Task: find the thickness of a hydrogen-capped film with (110) faces at which SiGe (zinc blende) has an ionisation energy of 5.153 eV ± 0.020 eV, using r2SCANh in the unnamed code. All crystal structures had been relaxed with PBE before these calculations. Only 5.9, 9.9, 13.9 and 17.8 Å are available as settings for the runs.

At 17.8 Å, the first result is 4.837 eV. Since the first run, at an extreme setting, came out too low, the search can only move in one direction. 9.9 Å is next and yields 4.941 eV. The value moved toward the target without reaching it. Going further, to 5.9 Å, gives 5.162 eV. That meets the target 5.153 eV within the tolerance. Search complete after three runs.

All runs described above appear below in the order in which they were carried out.

```
thickness (Å)  ionisation energy (eV)
17.8                            4.837
9.9                             4.941
5.9                             5.162
```